Target: density of 4.692 g/cm³ for Mg2ZnO3 (P-3m1), within 0.010 g/cm³. Setting to vary: biaxial strain in the (0001) plane. Calculations with revTPSS in VASP. We can compute at 0, +1, +2 and +3 % and at no other settings.

Started at +3 %. Result: 4.497 g/cm³. So far the value is too low. We know that stretching a crystal usually lowers its density. That points to +2 %, which gives 4.561 g/cm³. From a straight line through the last two results: about 0.0 %. Nearest setting, 0 %, gives 4.694 g/cm³. The result is within the tolerance. The search is finished after three runs.